This section determines the number of layers for which VInGeC (R3m) has a density of states near the Fermi level of 0.374 states/eV per atom, with a tolerance of 0.004 states/eV per atom. The calculations were done with CP2K at the LDA level. All calculations used geometries relaxed beforehand with rev-vdW-DF2. Calculations are available only at the following settings: 1, 2, 3 and 4 layers.

The first run, at 4 layers, gives 0.365 states/eV per atom. Because the first run was made at an end setting and gave a value below the target, the search can continue on one side only. The next run uses 2 layers and gives 0.398 states/eV per atom. The runs at 2 layers and 4 layers enclose the target. The intermediate setting 3 layers gives 0.374 states/eV per atom. The result is within the tolerance, so no further runs are needed. Total: three runs.